# The biaxial strain in its plane at which ZrSeS (single layer) reaches the wanted mean nearest-neighbour distance

We looked for the biaxial strain in its plane that brings the mean nearest-neighbour distance of ZrSeS (single layer) to 2.569 Å, with a tolerance of 0.002 Å, using GFN1-xTB in tblite 0.8.0. Our choice was restricted to the settings we could actually run, which were -1.5, 0, +1.5 and +3 %.

The first run, at 0 %, gives 2.581 Å. So far the value is too high. We know that stretching a crystal usually moves its atoms apart, so the next step was -1.5 %, which gave 2.568 Å. This is close enough to 2.569 Å, and we are done after two runs. An interpolation between the runs puts the exact value of 2.569 Å at about -1.38 %.